Calculations with MACE-MPA-0, performed in MACE 0.3.16, are used to determine the shear strain between [100] and [001] at which Bi2TeO2 (I4/mmm) attains a mean nearest-neighbour distance of 2.541 Å, to within 0.003 Å. The set of settings at which calculations were possible is limited to 0, +1.5, +3 and +4.5 %.

At 0 %, the initial run yields 2.576 Å. A value that is too high at an extreme setting leaves only one direction open. Accordingly, +1.5 % was examined next, and it gave 2.562 Å.

The direction was correct but the step too small. A further run at +4.5 % yields 2.533 Å. Drawing a straight line through the two most recent results suggests about +3.7 %. The run is therefore made at +3 %, the nearest available setting, and yields 2.547 Å. Between the adjacent settings +3 % and +4.5 % the result passes the target of 2.541 Å, but neither lies within the tolerance. The nearest result is that of +3 %, namely 2.547 Å. By linear interpolation, the target would be reached at about +3.6 %.